Search for the biaxial strain in the plane normal to [001] that gives GaN (zinc blende) the wanted shortest interatomic distance

At which biaxial strain in the plane normal to [001] does the shortest interatomic distance of GaN (zinc blende) reach 1.960 Å, within 0.001 Å? This was determined with r2SCAN calculations in the unnamed code. Runs are restricted to 0, +0.5, +1, +1.5, +2, +2.5 and +3 %.

At 0 %, the initial value is 1.948 Å. Given that stretching a crystal usually moves its atoms apart, and that the value so far is too low, the next setting is +1 %. It gives 1.954 Å.

Next, +2 % is chosen as the available setting nearest to +2.00 %, where a straight line through the last two results meets the target. It gives 1.960 Å. This lies within the tolerance, so the search ends here.